The aim here is to find the pressure that gives LaScO3 (P3m1) a mean nearest-neighbour distance of 2.172 Å, within 0.001 Å. All runs use PBEsol, in VASP 6.6.1. The available runs are limited to 0, 1.5, 3 and 4.5 GPa.

Starting at 1.5 GPa, the value is 2.176 Å. The next run uses 3 GPa and gives 2.172 Å. This choice follows from the last result, which was too high, and from the fact that pressure usually brings the atoms closer together. With this, the target is reached. Two runs were needed in total.